# Crystals that contain tungsten selected by their density of states near the Fermi level

One by one, 13 crystals that contain tungsten are calculated with WC in SIESTA 5.4.2, with the goal of finding a density of states near the Fermi level of 0.96 states/eV per atom within 0.03 states/eV per atom. All calculations start from crystal structures that were first relaxed with PBEsol. We start from the mean atomic mass of the candidates, which is known and listed here.

| candidate | mean atomic mass (u) |
|---|---|
| Ca2CuWO6 (Fm-3m) | 42 |
| ZrTiW2Si4 (Pm) | 77 |
| V2WCN2 (Amm2) | 54 |
| Sr2CuWO6 (Fm-3m) | 52 |
| TiWCN (R3m) | 64 |
| TiV2WSi4 (Pmm2) | 56 |
| NbCo6W (P-6m2) | 79 |
| TiAlW (Fmm2) | 86 |
| AgRu2W (Heusler) | 123 |
| AlWAsC (P3m1) | 74 |
| TiWPC (R3m) | 69 |
| CrWB8 (C2/m) | 32 |
| Co2RhW (P4/mmm) | 101 |

The choice of candidates is guided by earlier results for crystals that contain tungsten, in which a higher mean atomic mass usually came with a higher density of states near the Fermi level. For Sr2CuWO6, the first candidate, the calculated density of states near the Fermi level is 0.37 states/eV per atom. Being below the target, this result leads us to Co2RhW, which has a higher mean atomic mass of 101 u. The calculation returns 0.76 states/eV per atom. This is too low, so a crystal with a higher mean atomic mass is chosen next: AgRu2W, with a mean atomic mass of 123 u. It gives 0.94 states/eV per atom. The search thus ends with this crystal, which matches the target of 0.96 states/eV per atom within the tolerance. In total it took three runs.